The volume per atom of ZrTi2Pb3O9 (Cm) is to reach 13.03 Å³, within 0.01 Å³, by a suitable choice of biaxial strain in the (001) plane. Calculations with PBEsol in VASP 6.6.1 find it. Only the settings -0.5, 0, +0.5 and +1 % can be used for runs.

Start at +0.5 %: the result is 13.21 Å³. Because stretching a crystal usually gives it more volume, a result that is too high calls for −0.5 % next. It gives 13.03 Å³. The result meets the target 13.03 Å³ within the tolerance, so no further run is needed.